## Determination of the biaxial strain in the (001) plane required for a given volume per atom of Pt4Ru (I4/mmm)

This section determines, by calculation with PBE in VASP 6.6.1, the biaxial strain in the (001) plane that gives Pt4Ru (I4/mmm) a volume per atom of 15.419 Å³ to within 0.020 Å³. At settings other than -1.5, -0.75, 0, +0.75 and +1.5 %, no runs could be done.

A first run is made at 0 %. It gives 15.227 Å³.

The current result is too low, and stretching a crystal usually gives it more volume. This fixes the side on which the next setting is chosen. At +1.5 % the calculation gives 15.417 Å³. With this value the tolerance is met, and the search is complete.